The question is at which biaxial strain in the (0001) plane the mean nearest-neighbour distance of Ga2TeSe (P6_3mc) reaches 2.493 Å, within 0.002 Å. I answered it with LDA calculations in GPAW. Runs are limited to -3, -1.5, 0, +1.5 and +3 %, and no other settings are available.

First run: 0 %, giving 2.479 Å. As the value is too low and stretching a crystal usually moves its atoms apart, the search shifts to +1.5 %. That run gave 2.489 Å. Still not there, though the change went the right way. The next run, at +3 %, gives 2.498 Å. That's where the search stops, with no setting inside the tolerance. The target, 2.493 Å, lies between what +1.5 % and +3 % give, and those two are neighbours. +1.5 % is the closer of the pair at 2.489 Å, and linear interpolation puts the crossing near +2.2 %.